Which of 10 crystals of 5 elements has a band gap of 0.419 eV, within 0.090 eV, is determined by calculating the band gap for one candidate at a time with PBEsol in VASP.

Earlier calculations give the formation energy of every candidate, as listed in the following table.

```
candidate             formation energy (eV/atom)
TlFeNiTeS (C222_1)                         -0.24
Zn2Cd2Hg2Se3S3 (Pm)                        -0.47
Al3InSb2AsP (Cm)                           -0.22
Ca2MgZnI2N2 (Cmm2)                         -0.81
Ba3SrTaNbSe9 (P3m1)                        -1.30
NiPd2PtSi2Ge2 (Pm)                         -0.55
CaLiNbSnO6 (F-43m)                         -2.37
In6Sb2As2PN (Cm)                           -0.02
BaSrHfTiO6 (Pmmm)                          -3.35
Al8Co3NiCu3Pt (Pmm2)                       -0.52
```

Among crystals of 5 elements, a higher formation energy has mostly gone with a smaller band gap in earlier results. The choice of candidate is guided by this.

1. The search starts with CaLiNbSnO6, which gives 3.488 eV.
2. As the last value lies above the target, In6Sb2As2PN, with a higher formation energy of -0.02 eV/atom, follows. It yields 0.000 eV.
3. The last two results, joined by a straight line, point to a formation energy of about -0.30 eV/atom. The candidate TlFeNiTeS, with -0.24 eV/atom, lies closest and gives 0.000 eV.
4. With the result too low, NiPd2PtSi2Ge2 is calculated next, as its formation energy of -0.55 eV/atom is lower. The value obtained is 0.000 eV.
5. A lower formation energy is sought because the last value is too low. The candidate Ca2MgZnI2N2 (-0.81 eV/atom) is taken and gives 0.633 eV.

In total, five runs were made. According to the results and the rule of the search, the formation energy of the wanted crystal should lie between -0.81 eV/atom and -0.55 eV/atom. Since no untried candidate has a value in that range, the search is stopped. The nearest result was that of Ca2MgZnI2N2, 0.633 eV.